Which of the films that contain chromium has the wanted surface energy

Using MACE-MPA-0 in MACE 0.3.16, we calculate the surface energy of 13 films that contain chromium one at a time until one lies within 0.090 J/m² of 1.906 J/m².

Earlier calculations give the mean nearest-neighbour distance for every candidate. These values are collected in the following table.

```
candidate         crystal structure   film  mean nearest-neighbour distance (Å)
CrAgS2(11-20)                   R3m  7.1 Å                                 2.32
NaCrS2(11-20)                 P-3m1  3.5 Å                                 2.41
TiCrN2(110)                  P4/mmm  8.3 Å                                 2.01
CrMo3C2N2(11-20)              P-3m1  7.1 Å                                 2.04
KCrS2(11-20)                   R-3m  7.2 Å                                 2.52
CrCoSi2(001)                   P2_1  9.1 Å                                 2.32
ZnCrFeCo(110)                 F-43m  8.2 Å                                 2.43
CrC(11-20)                  WC type  5.3 Å                                 1.95
CrFeSi2(001)                   P2_1  4.5 Å                                 2.30
CrP(001)                       Pnma  8.9 Å                                 2.31
Hf2CrN3(10-10)                P-3m1  8.2 Å                                 2.05
Cr3Se4(001)                    C2/m  5.7 Å                                 2.35
TiCrC2(11-20)                  R-3m  7.3 Å                                 1.98
```

For films that contain chromium, earlier results link a larger mean nearest-neighbour distance to a lower surface energy in most cases. The choice of candidates follows this rule.

Starting with Hf2CrN3(10-10), we get 2.281 J/m².

The result exceeds the target. We pick a crystal with a larger mean nearest-neighbour distance, CrFeSi2(001) at 2.30 Å, and obtain 1.945 J/m².

This crystal is the one that was looked for, and the search ends.